At which biaxial strain in the (001) plane does the Fermi velocity of TiAu2 (I4/mmm) reach 1.53 ×10⁵ m/s, within 0.01 ×10⁵ m/s? Calculations with LDA in GPAW 26.7.0 answer this. All calculations start from structures relaxed with PBEsol. The available settings are limited to -0.8, 0, +0.8 and +1.6 %.

The search begins at 0 %, which gives 1.61 ×10⁵ m/s. The result lies above the target. The direction is not yet known from a single run. A second run at −0.8 % gives 1.68 ×10⁵ m/s. By a straight line through the last two results, the target lies at about +0.91 %. The nearest setting available is +0.8 %. There the result is 1.56 ×10⁵ m/s. The value moved the right way but is still short of the target. Going on to +1.6 % gives 1.53 ×10⁵ m/s. This meets the target of 1.53 ×10⁵ m/s. The search took four runs.